## Selecting from crystals that contain phosphorus by density

To find a density of 5.486 g/cm³ within 0.100 g/cm³ among 11 crystals that contain phosphorus, candidates are calculated one at a time with PBE in VASP. The known mean atomic mass of the candidates is as follows:

| candidate | structure | mean atomic mass (u) |
|---|---|---|
| LiLaPbP2 | Pmmm | 83.00 |
| Al5As2P3 | Imm2 | 37.77 |
| Al8GaInP10 | Cm | 35.51 |
| MoAsP | Cmc2_1 | 67.28 |
| B5PN4 | R3m | 14.11 |
| Al6Ga2As7P | Cm | 53.55 |
| Sc5PN4 | I4/m | 31.18 |
| Al3GaSb3P | Amm2 | 68.37 |
| Al6AsP5 | R3 | 32.64 |
| In4As2PN | Pm | 81.76 |
| Ga2AsP | Pmn2_1 | 61.34 |

Previous results for crystals that contain phosphorus link a higher mean atomic mass mostly to a higher density, and the choice is based on this.

1. For the first candidate, Al8GaInP10, the density is 2.761 g/cm³.
2. Since the result is too low, we turn to a higher mean atomic mass and take In4As2PN (81.76 u). It gives 5.452 g/cm³.

This crystal matches the target of 5.486 g/cm³ within tolerance and is the one sought, found after two runs.